The task is to find, among 13 crystals that contain copper, a crystal with a density of 5.373 g/cm³ to within 0.300 g/cm³. Each candidate is calculated in turn with PBEsol in VASP.

The table below gives the known mean atomic mass of each candidate.

```
candidate,structure,mean atomic mass (u)
CuHg2Bi,Heusler,168.43
ScCuS2,I-42d,43.16
Al2Cu,I4/mmm,39.17
Cu2Ag3Cl5,C2/m,62.80
TiGa5Cu2,I4/mmm,65.45
TlCuSe2,P-4m2,106.47
NbAlCu2,Heusler,61.75
Al3CuPt,I4mm,67.91
CuIr2W,P4/mmm,157.96
Cu2SiO4,I-42m,31.31
AlCuTe2,R3m,86.43
Cu3IrN,Pm-3m,79.37
Y2CuAgO4,P-3m1,51.65
```

Among crystals that contain copper, a higher mean atomic mass has mostly gone with a higher density in earlier results, which helped direct the search.

1. For the first candidate, TlCuSe2, the calculation gives 7.014 g/cm³.
2. The value exceeds the target, so the next candidate has a lower mean atomic mass. This is AlCuTe2, with 86.43 u, and it gives 5.316 g/cm³.

That places it within the tolerance, and the search concludes after two runs.